The aim of this search is to find the pressure at which the lattice parameter a of Pt (fcc) reaches 3.95 Å, within 0.01 Å. Each setting is checked by a calculation with r2SCAN in GPAW. The available settings are 0, 4, 8 and 16 GPa, and runs at any other setting are not possible.

The search begins at 16 GPa, where the calculation gives 3.88 Å.

It is known that pressure usually shortens the lattice parameters. With the value so far too low, the workflow continues on the side this indicates and calculates 8 GPa, which yields 3.91 Å.

The linear estimate from the last two runs is about -2.7 GPa. Taking the nearest available setting, 0 GPa, the calculation gives 3.95 Å.

The value is close enough to the target, and the workflow ends the search at this point.

The table below lists every run described above, in the order in which it was made.

```
pressure (GPa)  a (Å)
16               3.88
8                3.91
0                3.95
```